At which thickness of a film with (110) faces does the mean nearest-neighbour distance of AlSb (zinc blende) come to 2.663 Å, within 0.001 Å? Calculations with r2SCAN, performed in VASP, are used to answer this. Calculations are available only at the following settings: 4.4, 8.8, 13.2 and 17.6 Å.

The starting point is 4.4 Å. The result there is 2.615 Å. The first run used the setting at one end of the available range, and its result was too low. Only settings on one side therefore remain, and the next run uses 13.2 Å. It gives 2.663 Å. This satisfies the tolerance, and the search is concluded.